Which of the films that contain silicon has the ionisation energy we want

We look for a crystal with an ionisation energy of 4.997 eV, within 0.100 eV, among 12 films that contain silicon, calculating one candidate after another with PBEsol in VASP 6.6.1.

Here are the candidates alongside their band gap, as found in earlier calculations.

```
candidate          crystal structure                     film  band gap (eV)
GaSiO3(10-10)                  P-31m                    8.1 Å          3.055
Si2GeN4(010)                  P2_1/m                    6.0 Å          1.666
SiO2(001)                       C2/c                    3.4 Å          4.734
Zr3Si3H2N6F4(010)                  –    7 Å, H at the surface          2.467
HfSiC2(11-20)                    R3m                   11.5 Å          0.473
Si6SnC(11-20)                    R3m                    3.7 Å          0.181
ZrSiO4(110)                 I4_1/amd                    4.7 Å          3.953
Mg2Si3GeN6(110)                    –  10 Å, Ge at the surface          2.108
ZnSiSbAs(11-20)                    –   8 Å, As at the surface          0.282
MgSiN2(100)                   Pna2_1                   10.6 Å          2.207
Si3Sn(010)                      Fmm2          9.6 Å, H-capped          0.681
NbSiC2(11-20)                 P6_3mc                    6.4 Å          0.491
```

Among films that contain silicon, a larger band gap has usually gone hand in hand with a higher ionisation energy. That pattern steers the search. We start with SiO2(001), which gives 8.414 eV. Since the value is above the target, a crystal with a smaller band gap comes next. Si2GeN4(010), whose band gap is 1.666 eV, yields 6.227 eV. To bring the value down, the next choice has a smaller band gap: NbSiC2(11-20), at 0.491 eV, giving 4.183 eV. Joining the last two results with a straight line gives a band gap of about 0.959 eV for the target, and among the remaining crystals Si3Sn(010) (0.681 eV) lies nearest. Its result is 4.515 eV. The search ends here without a match. Judging by the results so far and the rule that steered the search, the crystal we are after should have a band gap between 0.681 eV and 1.666 eV, yet none of the candidates still untried falls in that window. The nearest result came from Si3Sn(010), at 4.515 eV.